For In3Ni2Pd (Cmmm), what biaxial strain in the (001) plane gives a density of 8.577 g/cm³ within 0.020 g/cm³? Calculations with PBEsol, done in VASP, will tell us. The available settings are 0, +1, +2 and +3 %. Any answer therefore has to be one of these values.

To start, we try +1 %, which gives 8.686 g/cm³. The result so far is too high. Since stretching a crystal usually lowers its density, the next setting should lie on the side that corrects this, so we ran +3 %, which gave 8.466 g/cm³. A linear estimate from the last two runs puts the target at roughly +2.0 %. The nearest setting available is +2 %, and the run there yields 8.572 g/cm³. This result meets the target within the tolerance, so we stopped the search at this point.